This entry finds the strain along [010] under uniaxial stress at which the volume per atom of TaW3Si7Ge (Cm) reaches 14.460 Å³, within 0.020 Å³. Calculations with PBE in the unnamed plane-wave code supply each value. Only the settings 0, +1.5, +3 and +4.5 % are available for this search.

At +1.5 %, the first calculation gives 14.239 Å³. The current value is too low. It is known that stretching a crystal usually gives it more volume. This points the search to +4.5 %, and the run there gives 14.465 Å³. This result is close enough to 14.460 Å³, and the search ends after two runs. Between the runs, interpolation gives about +4.43 % for exactly 14.460 Å³.